## Ti3Co7Mo3 (R3m): setting the in-plane stress by biaxial strain in the (11-20) plane

This entry tracks a search over biaxial strain in the (11-20) plane for Ti3Co7Mo3 (R3m). The target is an in-plane stress of 5.06 GPa within 0.60 GPa, and each run uses r2SCAN in the unnamed plane-wave code. Only -1.5, -0.75, +0.75 and +1.5 % are available as settings for the runs.

A first run is made at -0.75 % and gives -3.46 GPa. With the value too low and the fact that more stretching needs more tensile stress, +0.75 % is the next setting to run. It yields 3.20 GPa. A straight line through the last two runs reaches the target near +1.17 %. The nearest available setting is +1.5 %, which gives 6.16 GPa. Between the neighbouring settings +0.75 % and +1.5 % the result passes 5.06 GPa, but neither run lands within tolerance. Best available is +1.5 % (6.16 GPa). Interpolating linearly gives about +1.22 %.

Every run mentioned above appears in the table below, in run order.

\begin{tabular}{lr}
\hline
strain (\%) & in-plane stress (GPa) \\
\hline
-0.75 & -3.46 \\
0.75 & 3.20 \\
1.5 & 6.16 \\
\hline
\end{tabular}